Which of 11 crystals that contain sulfur has a volume per atom of 27.312 Å³, within 0.300 Å³? Volume per atom is calculated for one candidate at a time with RPBE+D3 in VASP 6.6.1.

The following table lists the known mean atomic mass of each candidate.

```json
[
  {"candidate": "Bi2SeS2 (P2/m)", "mean atomic mass (u)": 112.21},
  {"candidate": "ZnCdSiS4 (Imma)", "mean atomic mass (u)": 47.73},
  {"candidate": "Cd3HgS4 (P-43m)", "mean atomic mass (u)": 83.26},
  {"candidate": "ZnCdGeS4 (Imma)", "mean atomic mass (u)": 54.09},
  {"candidate": "Al4SeS3 (P3m1)", "mean atomic mass (u)": 35.38},
  {"candidate": "Zn2Cd2SiGeS8 (C2/m)", "mean atomic mass (u)": 50.91},
  {"candidate": "Bi2TeSeS (Pm)", "mean atomic mass (u)": 131.32},
  {"candidate": "Hg2SeS (P-4m2)", "mean atomic mass (u)": 128.05},
  {"candidate": "GeS2 (P4_2/nmc)", "mean atomic mass (u)": 45.58},
  {"candidate": "HgS (zinc blende)", "mean atomic mass (u)": 116.33},
  {"candidate": "Hg4SeS3 (P-43m)", "mean atomic mass (u)": 122.19}
]
```

Among crystals that contain sulfur, a higher mean atomic mass has mostly gone with a larger volume per atom in earlier results, and the search uses this.

For Hg2SeS, the first candidate, the calculation gives 28.185 Å³. Since the value is above the target, HgS is chosen for its lower mean atomic mass (116.33 u). Result: 26.326 Å³. Linear estimate from the last two results: mean atomic mass ≈ 122.55 u. Nearest remaining candidate: Hg4SeS3 (122.19 u), result 27.244 Å³. Search complete: this crystal meets 27.312 Å³.